We search 13 crystals of three elements for a mean nearest-neighbour distance of 2.58 Å, within 0.03 Å, calculating one candidate at a time with HSE06 in the unnamed plane-wave code.

We already know the mean atomic mass of every candidate, as the table shows.

<table>
<tr><th>candidate</th><th>structure</th><th>mean atomic mass (u)</th></tr>
<tr><td>Al8CoNi3</td><td>Pm-3m</td><td>37.6</td></tr>
<tr><td>NiCuO2</td><td>Pmmm</td><td>38.6</td></tr>
<tr><td>Cr6GeSn</td><td>P-3m1</td><td>62.9</td></tr>
<tr><td>In7CuAu4</td><td>P-43m</td><td>137.9</td></tr>
<tr><td>BaZnSi</td><td>P6_3/mmc</td><td>76.9</td></tr>
<tr><td>W2Si3Ge</td><td>Amm2</td><td>87.4</td></tr>
<tr><td>NiPtSi2</td><td>Pmc2_1</td><td>77.5</td></tr>
<tr><td>BaTaO3</td><td>cubic perovskite</td><td>73.3</td></tr>
<tr><td>MgCdTe2</td><td>P-3m1</td><td>98.0</td></tr>
<tr><td>InAuSe2</td><td>R-3m</td><td>117.4</td></tr>
<tr><td>LiInSn</td><td>half-Heusler</td><td>80.2</td></tr>
<tr><td>Al2Ni5Cu</td><td>I4/mmm</td><td>51.4</td></tr>
<tr><td>ZrTaV4</td><td>Cm</td><td>79.3</td></tr>
</table>

Earlier results on crystals of three elements point to a trend: where the mean atomic mass is higher, the mean nearest-neighbour distance is mostly larger. This trend guides the choice.

First we calculate BaTaO3, which gives a mean nearest-neighbour distance of 2.21 Å. Too low. A higher mean atomic mass should help, so we try MgCdTe2 (98.0 u) and get 3.00 Å. A straight line through the last two results puts the target at a mean atomic mass of about 84.9 u. Of the candidates left, W2Si3Ge comes nearest (87.4 u), and it gives 2.60 Å. That value matches the target, 2.58 Å, and the search ends after three runs.